# Adjusting the biaxial strain in the (001) plane to reach a required volume per atom of SiO2 (C222_1)

The aim is to find the biaxial strain in the (001) plane that brings the volume per atom of SiO2 (C222_1) to 15.30 Å³, with a tolerance of 0.03 Å³. Runs were done with PET-OMat-S in UPET. Calculations can be carried out at -1, -0.5, 0, +0.5 and +1 % only.

The initial run was done at 0 % and yields 15.62 Å³. The value so far is too high. Since stretching a crystal usually gives it more volume, the next run uses -0.5 %, which gives 15.46 Å³. A linear estimate from the last two runs puts the target at about -1.00 %. The closest setting available, -1 %, was used and gives 15.32 Å³. With this, the tolerance is satisfied and the search was stopped.